Searching crystals of space group Pm-3m for a target volume per atom

This search looks for a volume per atom of 9.75 Å³, within 0.80 Å³, among 16 crystals of space group Pm-3m, calculating one candidate at a time with PET-OMat-S in UPET 0.3.1. The table lists the known mean atomic mass of each candidate.

```
candidate	mean atomic mass (u)
Sc3GeSn	65.2
Ca3BiP	72.0
Sc3InN4	38.2
CdSn3O4	66.6
Sc3AlN	35.2
Sn4Te3S	111.2
Mn15Co	55.2
ZnCr3N	47.1
YTi3N4	36.1
Ti4CN3	30.7
Ti3AlC	36.5
Mg3NCl3	27.6
Sn4TeS3	87.3
Fe3NiP	51.4
Ru4N	83.7
EuB6	31.0
```

In earlier results for crystals of space group Pm-3m, those with a higher mean atomic mass mostly have a larger volume per atom. The choice of candidate follows this trend.

1. The first run, on Sn4TeS3, yields 27.20 Å³.
2. This is too high, so the next candidate has a lower mean atomic mass: EuB6, at 31.0 u. It gives 10.28 Å³.

This is the crystal the search was looking for.